# Matching a wanted density of states near the Fermi level within crystals that contain tellurium

Among 12 crystals that contain tellurium, one with a density of states near the Fermi level of 0.241 states/eV per atom, within 0.020 states/eV per atom, is sought. Calculations use WC in GPAW, for one candidate at a time. These calculations start from structures relaxed beforehand with PBE.

The table below gives the known mean atomic mass of each candidate.

| candidate | structure | mean atomic mass (u) |
|---|---|---|
| HgPb3Te2S2 | P4/mmm | 142.7 |
| ZrTe | Pnma | 109.4 |
| In2TeS | R-3m | 97.3 |
| Ga2TeS2 | I4/mmm | 66.2 |
| PtTeSe | P3m1 | 133.9 |
| HfSiTe | P4/nmm | 111.4 |
| NbTeO | Cmmm | 78.8 |
| GaCuBTe4 | I-4 | 93.5 |
| ZnCdTe2 | R-3m | 108.2 |
| In2TeS2 | I4/mmm | 84.3 |
| GaAuTeS | R3m | 106.6 |
| Ti2TeS2 | I4_1md | 57.5 |

Earlier results for crystals that contain tellurium show that those with a higher mean atomic mass mostly have a lower density of states near the Fermi level. This guides the choice of candidate.

The search begins with Ga2TeS2, which gives a density of states near the Fermi level of 0.691 states/eV per atom.

This lies above the target. We therefore try HfSiTe, whose mean atomic mass is higher, at 111.4 u. Its result is 0.244 states/eV per atom.

This is the crystal that was looked for. The search took two runs.